Aim: among 8 crystals of space group Amm2, find one with a shear modulus of 9.82 GPa, within 1.00 GPa. Candidates are calculated one by one with PBE in Quantum ESPRESSO. Earlier calculations give the following mean nearest-neighbour distance for the candidates.

<table>
<tr><th>candidate</th><th>mean nearest-neighbour distance (Å)</th></tr>
<tr><td>ZnBe3O4</td><td>1.670</td></tr>
<tr><td>Al4AsP3</td><td>2.395</td></tr>
<tr><td>Li2TaNbO6</td><td>1.907</td></tr>
<tr><td>Mg2Cd2Te3Se</td><td>2.738</td></tr>
<tr><td>K4Ag2AsP</td><td>2.945</td></tr>
<tr><td>MgZn2CdO4</td><td>2.012</td></tr>
<tr><td>CsRbSr2Cl6</td><td>3.002</td></tr>
<tr><td>Al4As3P</td><td>2.436</td></tr>
</table>

For crystals of space group Amm2, mean nearest-neighbour distance and shear modulus have mostly moved in opposite directions in earlier results: a larger mean nearest-neighbour distance, a lower shear modulus. Candidates are picked accordingly.

Starting with MgZn2CdO4, the shear modulus comes out as 29.97 GPa. A larger mean nearest-neighbour distance should lower the result. Candidate Al4As3P (2.436 Å) gives 41.61 GPa. Al4As3P does not follow the rule of thumb: its result is further from the target. Other factors besides the mean nearest-neighbour distance play a part. A larger mean nearest-neighbour distance should lower the result. Candidate CsRbSr2Cl6 (3.002 Å) gives 7.47 GPa. A linear estimate through the last two points gives a mean nearest-neighbour distance of about 2.963 Å. Candidate K4Ag2AsP (2.945 Å) is nearest and gives 10.39 GPa. The target was 9.82 GPa, and this crystal meets it. Search stopped after four runs.